Tuning the density of Ti3Co3SiGe2 (P-62m) by biaxial strain in the (0001) plane

I wanted to find the biaxial strain in the (0001) plane at which Ti3Co3SiGe2 (P-62m) had a density of 6.998 g/cm³, to within 0.020 g/cm³, and ran PBEsol calculations in VASP to find it. The calculations could only be run at -4.5, -3, -1.5 and 0 %.

My first run was at −3 %. It gave 7.227 g/cm³. The result so far was too high, and stretching a crystal usually lowers its density. That pointed to −1.5 % as the next setting, which gave 7.111 g/cm³. The last two runs, joined by a straight line, pointed to about 0.0 %. The closest setting I could use was 0 %, and it gave 7.006 g/cm³. With that run inside the tolerance, the search was complete after three runs.